Goal for ZnCd2SeS2 (I-4m2): find the biaxial strain in the (001) plane that gives a volume per atom of 23.934 Å³, to within 0.030 Å³. Runs are done in LAMMPS 22 Jul 2025 at the Stillinger-Weber level. We can set up runs at -1, -0.5, 0, +0.5 and +1 % and at no other setting.

At 0 % the result is 23.854 Å³. Current value too low. As stretching a crystal usually gives it more volume, +1 % is the setting to try now. It gives 24.105 Å³. On a linear estimate the target lies at about +0.32 %. The closest setting that can be run is +0.5 %: 23.980 Å³. Neighbouring settings 0 % and +0.5 % bracket 23.934 Å³, and neither result is within the tolerance. So no setting is found. +0.5 % comes closest with 23.980 Å³. Interpolating linearly gives about +0.32 % for the target.